**Locating a prescribed formation energy within crystals that contain scandium**

This search runs through 11 crystals that contain scandium one at a time, calculating the formation energy with PBE in VASP 6.6.1, until one gives -1.529 eV/atom within 0.070 eV/atom. From earlier calculations, the mean nearest-neighbour distance is known for each candidate. The values are:

```
candidate,structure,mean nearest-neighbour distance (Å)
Sc2AlBN4,R3m,2.071
Sc3BiTe4Se2,Pm,2.800
BaSc2ZrO6,R32,2.075
Y3Sc3GaN7,R3m,2.306
LaSc4Al2N7,I4mm,2.084
MgSc2C2,P-3m1,2.362
SrSc2Si2,P4mm,2.746
Sc2Zr2GaIn,P-6m2,2.905
Sc3Tl,Cu3Au type,3.208
Y2Sc3Al2N7,Imm2,2.181
Li3ScMo2As2O14,P-1,1.803
```

The search is guided by earlier results for crystals that contain scandium, in which a larger mean nearest-neighbour distance mostly came with a higher formation energy. The calculation for BaSc2ZrO6 comes first and yields -3.176 eV/atom. Too low. A crystal with a larger mean nearest-neighbour distance is chosen, Sc3BiTe4Se2 (2.800 Å), and gives -1.050 eV/atom. The last two results define a straight line that reaches the target at a mean nearest-neighbour distance of about 2.637 Å. The next candidate, SrSc2Si2 (2.746 Å), gives -0.319 eV/atom. SrSc2Si2 moved the value away from the target. The mean nearest-neighbour distance is therefore not the only factor, and the search continues. Since the value is above the target, the search moves to a smaller mean nearest-neighbour distance. Y2Sc3Al2N7, at 2.181 Å, yields -1.497 eV/atom. This matches -1.529 eV/atom within the tolerance. The search ends here.